## Which share of Cu replaced by Pt brings CaCu5 (P6/mmm) to the wanted lattice parameter a

To find the share of Cu replaced by Pt at which the lattice parameter a of CaCu5 (P6/mmm) comes to 5.3152 Å (within 0.0100 Å), I did a series of PBEsol calculations with VASP. The setup allows runs at 0, 20, 60 and 100 %, but not at any other setting.

At 60 %, the first result was 5.2147 Å.

It came out too low. To find out which way to go, I ran 0 % as well and got 5.0256 Å.

Drawing a straight line through the last two results puts the target near 92 %, so I went to the closest setting, 100 %, and got 5.3175 Å.

With that, the target of 5.3152 Å is met within the tolerance, and the search is done.